The volume per atom of HfNiGe (half-Heusler) is to be brought to 16.546 Å³ (tolerance 0.040 Å³) by varying the biaxial strain in the (001) plane. Each run uses PBEsol in GPAW 26.7.0. Available settings for the runs: -2, -1, 0, +1 and +2 %. No other values can be run.

Starting at 0 %, the result is 16.233 Å³. With the value too low, +1 % is taken next, since stretching a crystal usually gives it more volume. Obtained: 16.440 Å³.

Right direction, too short a step. Run at +2 %: 16.655 Å³. Between +1 % and +2 % there is no further setting, and the target 16.546 Å³ lies between their results without either being within tolerance. Nearest result: 16.440 Å³, from +1 %. Estimated crossing by straight line: about +1.5 %.